We ask which of 10 crystals of three elements has a band gap of 0.998 eV, within 0.040 eV. The band gap is calculated with rVV10 in the unnamed plane-wave code, one candidate at a time.

Earlier calculations give the formation energy of each candidate, as listed in the following table.

| candidate | structure | formation energy (eV/atom) |
|---|---|---|
| CoSBr | Pmmn | -0.59 |
| Al2BN3 | Amm2 | -1.06 |
| W4Te7Se | P3m1 | -0.02 |
| ZrPtS4 | C2/m | -0.99 |
| AsPTe3 | P2/m | 0.10 |
| TiSnTe4 | P3m1 | -0.32 |
| CdSn5O6 | Pm | -1.26 |
| W3MoSe8 | P-6m2 | -0.49 |
| Sc2Ge2O5 | P-3m1 | -2.34 |
| SnTeSe | P1 | -0.19 |

The choice of candidates is guided by earlier results for crystals of three elements, in which a higher formation energy usually came with a smaller band gap.

The search starts with Al2BN3, whose band gap is found to be 2.446 eV. Since the value is too high, we move to a crystal with a higher formation energy, namely AsPTe3 at 0.10 eV/atom. Its result is 0.000 eV. From a linear estimate based on the last two results, the target should lie at a formation energy near -0.37 eV/atom. The nearest remaining candidate, TiSnTe4 at -0.32 eV/atom, gives 0.000 eV. Since the value is too low, we move to a crystal with a lower formation energy, namely ZrPtS4 at -0.99 eV/atom. Its result is 0.375 eV. The search can be summarised briefly. Its guiding rule and the values found so far indicate a formation energy between -1.06 eV/atom and -0.99 eV/atom for the wanted crystal. No candidate left to try has a value in that window, and so the search concludes without a result. Across the four runs, the value nearest the mark was 0.375 eV, obtained for ZrPtS4.